Task: find the pressure at which the lattice parameter a of TaNi2 (I4/mmm) reaches 3.07 Å, within 0.01 Å. Calculations use PBEsol in VASP 6.6.1. Results can be obtained only for 0, 5, 10 and 15 GPa.

Run 1 at 0 GPa gives 3.13 Å. The value so far is too high. Since pressure usually shortens the lattice parameters, the next setting is 5 GPa. It gives 3.11 Å. The last two points, joined by a straight line, hit the target near 15.0 GPa. Next run: 15 GPa. Result: 3.07 Å. The target was 3.07 Å. This result is within the tolerance, so the search stops.